**Search over strain along [100] under uniaxial stress for the target minimum direct gap of Si2GeN4 (P2_1/m)**

This entry tracks a search for the strain along [100] under uniaxial stress that brings the minimum direct gap of Si2GeN4 (P2_1/m) to 4.023 eV, within 0.006 eV, using PBE calculations in SIESTA. The geometries used here come from an earlier relaxation with LDA, not with the method that produced the tabulated values. Calculations are available only at the following settings: -2, -1, 0, +1 and +2 %.

The search begins at 0 %, which gives 4.054 eV. Too high so far, and one point is not enough to choose a direction. The second run, at -2 %, gives 4.109 eV.

From the last two runs, a linear estimate places the target at about +1.1 %. At +1 %, the closest available setting, the result is 4.024 eV. The search is finished: the result lies within the tolerance, reached in three runs.